Matching a required band gap within a set of crystals that contain magnesium

Calculations with HSE06@PBE in GPAW 26.7.0 were run on one candidate at a time to find which of 11 crystals that contain magnesium had a band gap of 1.68 eV, within 0.10 eV. Structural relaxation had been done earlier with PBE, and those structures were used as input. For each candidate, the mean atomic mass was known beforehand:

```
candidate           mean atomic mass (u)
Mg4Zr2SiSnN8 (P1)                   33.7
Mg4SiSnO8 (P2/m)                    26.6
Mg2Cd3Te4S (Cm)                     92.8
MgHgW2O8 (P2)                       60.0
Mg2HgTe2Se (I-4m2)                  97.2
MgTe (wurtzite)                     76.0
MgZn6CdO8 (Cm)                      41.1
MgCd3Te4 (Amm2)                    109.0
Mg2SiSnP4 (I-4)                     39.9
MgHfO3 (I4/mcm)                     50.2
MgNb2Pb3O9 (P-3m1)                  65.0
```

Among crystals that contain magnesium, a higher mean atomic mass had mostly gone with a smaller band gap in earlier results, and the choice was guided by this.

The search began with MgNb2Pb3O9, whose band gap came out as 4.11 eV. The result was above the target, so the next candidate had a higher mean atomic mass. This was MgCd3Te4 (109.0 u), which gave 1.63 eV. The tolerance was met with this crystal, and the search ended.